Which share of Ti replaced by Sc gives TiSi (Pnma) a density of states near the Fermi level of 0.436 states/eV per atom, to within 0.004 states/eV per atom? We find out by calculating with PBE in VASP 6.6.1. We can only run calculations at 0, 6.25, 12.5 and 25 %, so those are the settings we have to work with.

Running first at 12.5 %, we get 0.460 states/eV per atom.

That is too high, and one run doesn't tell us which way to go, so we try 25 % next, which gives 0.507 states/eV per atom.

We take a linear estimate through the last two runs: about 6.1 %. The nearest available setting, 6.25 %, gives 0.438 states/eV per atom.

We now hit 0.436 states/eV per atom within the tolerance, which finishes the search after three runs.